## Picking a crystal by mean nearest-neighbour distance from crystals that contain cadmium

Target: a mean nearest-neighbour distance of 2.40 Å (tolerance 0.05 Å) among 12 crystals that contain cadmium. I run PBEsol in Quantum ESPRESSO 7.5 on one candidate after another. For all candidates the mean atomic mass is known beforehand, as listed here:

| candidate | structure | mean atomic mass (u) |
|---|---|---|
| Cd4HgSe5 | I-4m2 | 104.51 |
| MgZn2CdO4 | R3m | 41.43 |
| Mg2ZnCdSe4 | Pm | 67.79 |
| CdPbTeSe | R3m | 131.55 |
| ZnCdSi2O6 | Cm | 33.00 |
| BaCdFeH6 | F-43m | 34.63 |
| CdH2O2 | Cm | 29.28 |
| Mg2CdBi2 | P-3m1 | 115.80 |
| BeCdSnPbAs4 | I-4 | 93.38 |
| CdHgO2 | P3m1 | 86.25 |
| Cd2TeSe | P3m1 | 107.85 |
| BaCd2Sb2 | P-3m1 | 121.13 |

Earlier results for crystals that contain cadmium show that those with a higher mean atomic mass mostly have a larger mean nearest-neighbour distance. I use this to choose the next candidate.

Run 1 is CdPbTeSe, giving 2.95 Å. Above target, so I go to BeCdSnPbAs4, with a lower mean atomic mass of 93.38 u, and get 2.40 Å. This is the crystal sought. Search finished after two runs.